## Finding the pressure that gives LiAgH2O2 (Pm) a set change in volume per atom

Search over pressure for LiAgH2O2 (Pm): the change in volume per atom should come to −9.0 % within 0.7 %. Calculations: PBEsol, VASP. Calculations can be done at 4, 8, 12 and 16 GPa only.

Run 1 at 8 GPa yields −14.5 %. The value is below the target, and the direction is not yet known. Second run at 16 GPa gives −22.3 %. From a linear estimate, the target lies at about 2.4 GPa. Running the nearest setting, 4 GPa: −9.2 %. This meets the target within the tolerance, and no further runs are needed.